Which strain along [100] under uniaxial stress gives Ti2Ni2Si3Ge (Pm) the wanted uniaxial stress

The target is a uniaxial stress of −2.40 GPa for Ti2Ni2Si3Ge (Pm), within 0.20 GPa, and the setting to find is the strain along [100] under uniaxial stress. The runs used MACE-MPA-0 in MACE 0.3.16. The available settings for runs are -2, -1, +1 and +2 %, and no others.

Run one, at −1 %: −1.19 GPa. The value so far is too high. Since more stretching needs more tensile stress, the next run was −2 %, which gave −2.35 GPa. The target is met at −2 %, with −2.35 GPa, after two runs in total.